This search looked for a crystal among 10 crystals of space group Cm whose maximum zone-centre phonon frequency without LO shift came to 200.3 cm⁻¹ within 10.0 cm⁻¹, calculating each candidate in turn with MACE-MPA-0 in MACE. Values of the mean nearest-neighbour distance, taken from earlier calculations, were available for all candidates and are listed below.

```json
[
  {"candidate": "In6PN5", "mean nearest-neighbour distance (Å)": 2.212},
  {"candidate": "Ni3Au2Sb2", "mean nearest-neighbour distance (Å)": 2.586},
  {"candidate": "Al3In2SbAs4", "mean nearest-neighbour distance (Å)": 2.530},
  {"candidate": "Co2NiRuSi8", "mean nearest-neighbour distance (Å)": 2.330},
  {"candidate": "MgZn3Cd3O7", "mean nearest-neighbour distance (Å)": 2.059},
  {"candidate": "V4GeSn3", "mean nearest-neighbour distance (Å)": 2.569},
  {"candidate": "YGa5N6", "mean nearest-neighbour distance (Å)": 1.972},
  {"candidate": "Zn2CdTe2Se", "mean nearest-neighbour distance (Å)": 2.599},
  {"candidate": "InBSb2", "mean nearest-neighbour distance (Å)": 2.321},
  {"candidate": "CaZnO2", "mean nearest-neighbour distance (Å)": 2.054}
]
```

The choice of candidates followed earlier results for crystals of space group Cm, in which a larger mean nearest-neighbour distance mostly came with a lower maximum zone-centre phonon frequency without LO shift.

The search started with Al3In2SbAs4, for which the result was 333.3 cm⁻¹.

This was too high, so a crystal with a larger mean nearest-neighbour distance came next: Zn2CdTe2Se, with 2.599 Å. It gave 191.4 cm⁻¹.

The result matched the target of 200.3 cm⁻¹ within the tolerance, so this crystal was the one sought.